## Searching crystals that contain zinc for a given minimum optical phonon frequency

The goal: among 9 crystals that contain zinc, find a minimum optical phonon frequency of 154.5 cm⁻¹. Within 2.0 cm⁻¹ is fine. The minimum optical phonon frequency comes from PBE+D3, run in VASP 6.6.1, candidate by candidate. We already know the volume per atom of each candidate from earlier calculations. Here they are.

| candidate | structure | volume per atom (Å³) |
|---|---|---|
| Mg3ZnSe4 | Cmmm | 19.969 |
| ZnCdO2 | P3m1 | 14.442 |
| ZnHgTeSe | Pmm2 | 28.688 |
| Mg3ZnS4 | Cmmm | 17.186 |
| Zn2CuAu | Heusler | 14.268 |
| Zn2PCl | P3m1 | 22.322 |
| Zn2TeS | P-4m2 | 23.742 |
| Mg3ZnO4 | Cmmm | 9.486 |
| Zn2AgAu | Heusler | 15.732 |

Earlier results on crystals that contain zinc tell us something. Volumes per atom and minimum optical phonon frequencies mostly move in opposite directions there. A larger volume per atom points to a lower minimum optical phonon frequency. That guides the search.

We start with Zn2CuAu. Its minimum optical phonon frequency comes out at 105.0 cm⁻¹.

Below target. Next is Mg3ZnO4, whose volume per atom is smaller, at 9.486 Å³. We get 154.5 cm⁻¹.

Good. This is the crystal we wanted.